Finding the biaxial strain in the (001) plane that gives LaTiAlPbO6 (P4_2/mmc) a chosen volume per atom

The question here is at which biaxial strain in the (001) plane the volume per atom of LaTiAlPbO6 (P4_2/mmc) reaches 11.347 Å³, within 0.020 Å³. We answer it with PET-MAD-S 1.6 calculations in UPET. The list of possible settings is short: -3, -2, -1 and 0 %. Nothing outside that list can be run.

At 0 %, our first calculation comes out at 11.484 Å³. The value so far is too high. We know that stretching a crystal usually gives it more volume, so the next setting should be on the side this points to. That is -1 %, and it gives 11.343 Å³. This is close enough to 11.347 Å³, and we can stop after two runs. Between the runs, we can interpolate: exactly 11.347 Å³ would come at about -0.97 %.